# Finding the share of Si replaced by Ge that gives Pd2Si (P-62m) a chosen volume per atom

The target is a volume per atom of 15.00 Å³ for Pd2Si (P-62m), within 0.08 Å³, and the variable to adjust is the share of Si replaced by Ge. Each run was a calculation with MACE-MPA-0 in MACE. Only a fixed set of settings was available for the calculations, namely 0, 33.3, 66.7 and 100 %, so the answer has to be one of these.

Starting at 66.7 % gives a value of 15.20 Å³.

The result is too high, and a second point is needed to know which way to go. At 33.3 % the value is 14.79 Å³. None of the available settings met the tolerance. The target, 15.00 Å³, lies between the results for 33.3 % and 66.7 %, two neighbouring settings, and 66.7 % comes closest with 15.20 Å³. Drawing a straight line between the two results gives an estimate of about 50 % for the target.